The aim of this part is to find the strain along [010] under uniaxial stress at which the band gap of AlIn4P5 (Cm) reaches 0.895 eV, to within 0.004 eV, using PBEsol calculations in VASP 6.6.1. Only the settings -2.25, -1.5, -0.75 and 0 % were available for the runs.

Starting at -0.75 %, the calculation returns 0.956 eV. This value is higher than the target, and to find out which way to go a second run was made at 0 %, which gives 0.980 eV. A linear estimate from the last two runs puts the target near -2.66 %, so I chose the nearest available setting, -2.25 %, where the result is 0.895 eV. As this falls within the allowed deviation from 0.895 eV, the search stopped here, having taken three runs in total.